### Dependence of the volume per atom of InAlN2 (P3m1) on share of In replaced by Sc

This section determines the share of In replaced by Sc required for InAlN2 (P3m1) to reach a volume per atom of 12.26 Å³ within 0.03 Å³. All runs were performed in VASP at the PBEsol level. Only the settings 0, 33.3, 66.7 and 100 % can be used for the runs.

At 66.7 %, the first calculation yielded 12.49 Å³.

A value above the target was obtained, and one run alone gives no direction, so 33.3 % was tried next, with the result 12.68 Å³.

As the value moved away from the target, a setting on the opposite side, 100 %, was tried next, yielding 12.27 Å³.

The required value of 12.26 Å³ is reproduced within the tolerance. No further settings were tried.

The sequence of runs is reproduced in the table that follows.

```
share replaced (%)  volume per atom (Å³)
66.7                               12.49
33.3                               12.68
100                                12.27
```